The question is which of 13 crystals of space group C2/m has an effective hole mass of 2.56 mₑ, within 0.10 mₑ. Candidates were calculated one after another with PBEsol using GPAW. The candidates are listed below together with their minimum direct gap, as determined in earlier calculations.

| candidate | minimum direct gap (eV) |
|---|---|
| HfSi2Ge4SnO16 | 2.127 |
| Li2InBiS4 | 1.944 |
| Cs2SiSe3 | 2.237 |
| AlInS3 | 0.987 |
| Ba2SiGeF12 | 6.031 |
| Zn2GePb2O8 | 0.493 |
| Sc4AlInN6 | 1.611 |
| Zr3GeO8 | 2.223 |
| Sc3Al3In2N8 | 1.595 |
| TaInN2O | 0.671 |
| Zr3SiO8 | 2.481 |
| NaLiY2Se4 | 1.767 |
| SiGe2SnO8 | 1.828 |

Earlier results for crystals of space group C2/m show that those with a larger minimum direct gap mostly have a larger effective hole mass. This relation was used to guide the choice of candidates.

1. For Sc4AlInN6, the first candidate, the calculation gave 0.49 mₑ.
2. This result is too low, so a candidate with a larger minimum direct gap was taken next: Zr3SiO8, with a minimum direct gap of 2.481 eV. It gave 2.61 mₑ.

This crystal is thus the one that was looked for, and no further candidates were calculated.